## Screening films with (11-20) faces for a specified ionisation energy

Out of 12 films with (11-20) faces, the search looks for one with an ionisation energy of 5.994 eV ± 0.060 eV. Each candidate is calculated in turn with PBEsol in VASP. Each candidate's band gap has already been calculated. The values are given in the table below.

| candidate | crystal structure | film | band gap (eV) |
|---|---|---|---|
| MgZnCd2S4(11-20) | P3m1 | 6.0 Å | 2.360 |
| Cd4HgS5(11-20) | R3m | 4.1 Å | 1.865 |
| Zn3Hg2SeS4(11-20) | – | 8 Å, Se at the surface | 1.481 |
| Ca2SbBr(11-20) | P-6m2 | 10.6 Å | 1.191 |
| LiScTe2(11-20) | R3m | 4.6 Å | 1.676 |
| Al4C3(11-20) | R-3m | 6.7 Å | 1.409 |
| ZnGeAs2(11-20) | R3m | 4.0 Å | 0.979 |
| SiGe2Sn(11-20) | P3m1 | 6.2 Å, H-capped | 1.771 |
| ZnAlPS(11-20) | R3m | 5.7 Å | 1.152 |
| SnPb4Te4Se(11-20) | R3m | 6.8 Å | 0.431 |
| Al3In2As2P3(11-20) | R3m | 6.1 Å | 0.493 |
| Si3GeSn2(11-20) | P3m1 | 8.3 Å, H-capped | 1.137 |

The choice of candidate is guided by earlier results for films with (11-20) faces: where the band gap is larger, the ionisation energy is mostly higher as well.

1. For SnPb4Te4Se(11-20), the first crystal calculated, the ionisation energy is 4.529 eV.
2. Since the result is below target, MgZnCd2S4(11-20) is chosen for its larger band gap of 2.360 eV. It gives 6.092 eV.
3. The value is above the target. Next comes a crystal with a smaller band gap: Cd4HgS5(11-20), at 1.865 eV. Its result is 5.842 eV.

The search ended without a match. Taken together, the results so far and the search rule place the wanted crystal at a band gap between 1.865 eV and 2.360 eV, but none of the untried candidates falls in that range. The closest result was that of MgZnCd2S4(11-20), at 6.092 eV.